Determining the biaxial strain in the (001) plane that yields a target mean nearest-neighbour distance in HfTi3Si4 (Pm)

The aim is to determine the biaxial strain in the (001) plane at which the mean nearest-neighbour distance of HfTi3Si4 (Pm) reaches 2.523 Å to within 0.002 Å. The question is addressed through calculations with PBE in VASP. Runs were possible at -0.75, 0, +0.75 and +1.5 % only, and the discussion below is confined to these settings.

The search begins at 0 %, where the result is 2.513 Å. At +0.75 %, the calculation gives 2.523 Å. This setting was selected because the preceding value was too low and because stretching a crystal usually moves its atoms apart. With this result, the target of 2.523 Å is met within the tolerance, and the search concludes after two runs.